We have 9 crystals that contain barium and want one with a maximum zone-centre phonon frequency without LO shift of 447.2 cm⁻¹, give or take 20.0 cm⁻¹. Each candidate gets its own PBEsol calculation in the unnamed code. The following table collects the bulk modulus of each candidate, as known from earlier calculations.

| candidate | bulk modulus (GPa) |
|---|---|
| BaTiSe3 (cubic perovskite) | 67.45 |
| Ba2NbGaO6 (P4/mmm) | 159.71 |
| Ba2ZrTiSe6 (Fm-3m) | 66.42 |
| BaTiO3 (R3m) | 122.77 |
| BaGe5 (P6/mmm) | 55.23 |
| Ba2ZrTiS6 (Fm-3m) | 79.80 |
| Ba3InO (Pm-3m) | 36.36 |
| Ba2CeRuO6 (Fm-3m) | 153.33 |
| BaSO4 (Cmcm) | 48.22 |

Among crystals that contain barium, a higher bulk modulus mostly goes with a higher maximum zone-centre phonon frequency without LO shift, according to earlier results. The search uses this to pick its next candidate. For BaTiSe3, the first candidate, the calculation returns 224.9 cm⁻¹. Too low. We turn to Ba2ZrTiS6, whose bulk modulus is higher at 79.80 GPa, and obtain 451.1 cm⁻¹. That matches the target of 447.2 cm⁻¹, and the search ends after two runs.